Using VASP and PBEsol, the band gap is calculated for candidates from a set of 11 crystals that contain lead, one at a time, until a value within 0.090 eV of 0.538 eV is found. The formation energy of each candidate, known from earlier calculations, is listed below.

```
candidate            structure  formation energy (eV/atom)
PbTiO3        cubic perovskite                      -2.401
Al2SnPbO6                 Pmm2                      -1.624
Y4Al2Si4SnPb               P-1                      -0.548
LaNbPb2S2O4               Pmm2                      -1.661
Cs2SnPbI4Br2              Pmmm                      -1.209
HfTiPb2O6                 I4mm                      -2.528
Li2InPb                Heusler                      -0.296
CaTi2PbO6                  R3m                      -2.812
Mg4PbS5                 I4/mmm                      -1.204
Hf3Fe3GePb2                P-6                      -0.121
ZrRuPb2O6                 Amm2                      -1.772
```

For crystals that contain lead, earlier results indicate that formation energy and band gap mostly move in opposite directions: a higher formation energy goes with a smaller band gap. This relation is used to select candidates. The search begins with PbTiO3, which gives 1.556 eV. Above target. Selecting a higher formation energy: Cs2SnPbI4Br2, formation energy -1.209 eV/atom, result 0.492 eV. The result agrees with the target of 0.538 eV within the tolerance. This crystal is therefore the one sought, found after two runs.